Searching crystals that contain barium for a chosen volume per atom

The goal is a crystal with a volume per atom of 27.3 Å³, within 0.9 Å³, from a pool of 11 crystals that contain barium. Calculations with PBE+D4, run in CP2K, check the candidates one by one.

For each candidate, the table below gives its mean atomic mass, which is known beforehand.

| candidate | structure | mean atomic mass (u) |
|---|---|---|
| Ba4P2ClF | C2/m | 83.21 |
| BaHg | CsCl type | 168.96 |
| Ba6Bi2PN | P-6m2 | 128.69 |
| BaLiF3 | cubic perovskite | 40.25 |
| Ba3BiN | P6_3/mmc | 127.00 |
| BaCdCl2F2 | R-3m | 59.77 |
| BaCl2 | P-62m | 69.41 |
| Ba3BiN | Pm-3m | 127.00 |
| BaCd2As2 | P-3m1 | 102.40 |
| BaLiH3 | cubic perovskite | 29.46 |
| BaO | rock salt | 76.66 |

Earlier results for crystals that contain barium show that those with a higher mean atomic mass mostly have a larger volume per atom. This guides the choice of the next candidate.

For BaLiH3, the first candidate, the result is 12.4 Å³. The value falls short, which calls for a higher mean atomic mass. Next comes BaCd2As2, with 102.40 u, and it yields 27.7 Å³. The value lies within the tolerance, which makes this crystal the answer to the search.